# Pressure and the volume per atom of CaO (rock salt): locating a target value

Find the pressure for which the volume per atom of CaO (rock salt) equals 12.030 Å³, within 0.050 Å³. The calculations use LDA and run in the unnamed plane-wave code. The runs can be done at 0, 4, 8 and 12 GPa. No other settings are possible.

At 0 GPa, the first calculation gives 13.041 Å³.

The value so far is too high. We know that pressure lowers the volume per atom. So the next setting is 4 GPa, on the side this points to. It gives 12.667 Å³.

The last two runs define a straight line. On it, the target lies at roughly 10.8 GPa. The closest setting we can use is 12 GPa, which gives 12.058 Å³.

This is within the tolerance, so the search ends.

Here are the runs from this exercise, listed in the order they were made.

| pressure (GPa) | volume per atom (Å³) |
|---|---|
| 0 | 13.041 |
| 4 | 12.667 |
| 12 | 12.058 |